Which of 10 crystals that contain tin has a maximum zone-centre phonon frequency without LO shift of 104.09 cm⁻¹, within 10.00 cm⁻¹? The maximum zone-centre phonon frequency without LO shift is calculated for one candidate at a time with LDA in SIESTA 5.4.2. The table below lists the volume per atom of each candidate, taken from previous calculations.

<table>
<tr><th>candidate</th><th>structure</th><th>volume per atom (Å³)</th></tr>
<tr><td>CdSn3Te4</td><td>P-43m</td><td>40.796</td></tr>
<tr><td>Sn3TeSeS</td><td>P3m1</td><td>26.705</td></tr>
<tr><td>Sr2HfSnO6</td><td>C2/m</td><td>13.066</td></tr>
<tr><td>Ca3SnO</td><td>Pm-3m</td><td>20.897</td></tr>
<tr><td>In3Sn2</td><td>Fmmm</td><td>25.593</td></tr>
<tr><td>HfSnSe3S</td><td>P3m1</td><td>23.076</td></tr>
<tr><td>TiSnS4</td><td>C2/m</td><td>19.537</td></tr>
<tr><td>SnSb5</td><td>R32</td><td>27.008</td></tr>
<tr><td>Zn3CuSn2</td><td>Pmm2</td><td>18.020</td></tr>
<tr><td>PtSnS4</td><td>C2/m</td><td>19.658</td></tr>
</table>

Among crystals that contain tin, a larger volume per atom has in earlier results mostly gone together with a lower maximum zone-centre phonon frequency without LO shift. The search makes use of this tendency.

The first candidate is HfSnSe3S, with a maximum zone-centre phonon frequency without LO shift of 328.54 cm⁻¹. Being too high, the last result points to a larger volume per atom. SnSb5, with 27.008 Å³, is calculated next and gives 104.26 cm⁻¹. With this result inside the tolerance, the crystal is identified and the search stops.